Question: at what biaxial strain in the (010) plane is the mean nearest-neighbour distance of NiPtSi2 (Pmc2_1) equal to 2.3287 Å, within 0.0006 Å? Method: PET-OMat-S calculations with UPET. The choice is limited to -2, -1, 0, +1 and +2 %, the only settings at which runs can be made.

A first run at +1 % gives 2.3374 Å.

So far the result is too high. We know that stretching a crystal usually moves its atoms apart, so we move to -1 % and get 2.3316 Å.

Draw a straight line through the last two results: it hits the target near -2.0 %. The nearest setting we can use is -2 %, and it gives 2.3284 Å.

This meets the target within the tolerance, and the search ends.